The question is which biaxial strain in the (001) plane gives Cs4TiSnCl12 (P4/mmm) an effective electron mass of 3.531 mₑ, within a tolerance of 0.020 mₑ. Each step is a calculation with PBEsol, carried out in CP2K 2026.2. Because runs can only be performed at -0.5, 0, +0.5 and +1 %, the question comes down to choosing among these settings.

To begin with, a run at 0 % gives 3.398 mₑ. This result is below the target, and one run alone cannot show which way the setting should move, so the next run is made at -0.5 %, giving 3.264 mₑ. On a linear estimate, the target lies at about +0.50 %. The nearest setting that can be used is +0.5 %, and it gives 3.538 mₑ. This is within the tolerance of the target value, so no further runs are needed.